**Tuning the lattice parameter c of Sr2NbWO6 (P4/m) by pressure**

This section records a search for the pressure at which the lattice parameter c of Sr2NbWO6 (P4/m) equals 3.897 Å to within 0.002 Å. All runs used LDA in GPAW 26.7.0. Only the settings 0, 4, 8 and 12 GPa are open to calculation here.

I started at 0 GPa, which gives 3.946 Å. The current value is too high. From physics, pressure usually shortens the lattice parameters. The next setting is therefore 8 GPa, and there the value is 3.911 Å. A straight line through the last two runs reaches the target at about 11.2 GPa. The nearest setting available is 12 GPa, which gives 3.897 Å. The run at 12 GPa gives 3.897 Å and meets the target of 3.897 Å, after three runs.